Which of the crystals that contain barium has the wanted Young's modulus?

We look for a Young's modulus of 24.9 GPa, to within 2.0 GPa, among 12 crystals that contain barium, calculating the candidates one by one with PET-OMAD-S in UPET.

From earlier calculations, the mean nearest-neighbour distance of each candidate is already known, and the table below lists these values.

```
candidate            mean nearest-neighbour distance (Å)
Ba5Br8Cl2 (P4/n)                                  3.1863
Ba3PbF8 (Pm-3m)                                   2.6083
Ba4SeS3 (Pm-3m)                                   3.2007
BaSrLi2P2 (Imm2)                                  2.7604
BaSrIN (R3m)                                      2.8724
BaSr2Hg3 (P-3m1)                                  3.3872
BaI2 (P-62m)                                      3.5075
Ba2SbCl (R-3m)                                    3.3739
Ba3Li (Fm-3m)                                     3.9545
BaLaAl2Si2 (P6/mmm)                               2.7964
BaTiF6 (R-3m)                                     1.9833
BaGa2Au3 (P-3m1)                                  2.7912
```

Previous results for crystals that contain barium point to a simple trend, in which those with a larger mean nearest-neighbour distance mostly have a lower Young's modulus. The choice of candidates follows this trend.

The first candidate is BaTiF6, and its Young's modulus comes out as 62.5 GPa. The value is too high. BaSrIN has a larger mean nearest-neighbour distance, namely 2.8724 Å, so it comes next, giving 53.0 GPa. That is too high, so next comes a crystal with a larger mean nearest-neighbour distance: BaI2, whose mean nearest-neighbour distance is 3.5075 Å. It gives 24.6 GPa. Its value matches the target of 24.9 GPa within the tolerance, so this is the crystal the search was meant to find.